Which of the 11 films with (010) faces that contain tin has a density of states near the Fermi level of 0.502 states/eV per atom, within 0.020 states/eV per atom? To answer this, candidates were calculated one after another with PBE in the unnamed plane-wave code. Earlier calculations provide the mean nearest-neighbour distance of each candidate. These are collected in the following table.

```
candidate,crystal structure,film,mean nearest-neighbour distance (Å)
VSn2(010),Fddd,4.7 Å,2.588
Si6Ge2SnC3(010),Cm,10.8 Å,2.033
CuSn4(010),Ccce,12.1 Å,2.770
PtSi2SnC2(010),Imm2,8.1 Å,1.982
Si2Ge3Sn2C(010),Cm,9.7 Å,2.253
AuPdSn8(010),–,"12 Å, Sn at the surface",2.813
Cu2Au2Sn3Pb(010),–,"11 Å, Pb at the surface",2.684
Si3Ge3Sn2C2(010),Cm,7.5 Å,2.093
Cu3AuSn4(010),C2/m,6.4 Å,2.636
Cu2Au2SiSn3(010),–,"11 Å, Si at the surface",2.604
CoAgSn2(010),Pmn2_1,20.7 Å,2.657
```

In previous work on films with (010) faces that contain tin, crystals with a larger mean nearest-neighbour distance were found for the most part to have a higher density of states near the Fermi level. This observation informed the order in which candidates were examined. For the first candidate, VSn2(010), the calculation gave 0.962 states/eV per atom. Since the value was too high, Si6Ge2SnC3(010) was calculated next, its mean nearest-neighbour distance of 2.033 Å being smaller. The result was 0.243 states/eV per atom. A straight line through the last two results places the target at a mean nearest-neighbour distance of about 2.233 Å. Of the remaining candidates, Si2Ge3Sn2C(010) (2.253 Å) comes closest, and it gave 0.326 states/eV per atom. The search was therefore concluded without a match. The results, taken together with the guiding rule, place the mean nearest-neighbour distance of the sought crystal between 2.253 Å and 2.588 Å, whereas no remaining candidate lies in that interval. Of the crystals examined, Si2Ge3Sn2C(010) came nearest, with 0.326 states/eV per atom.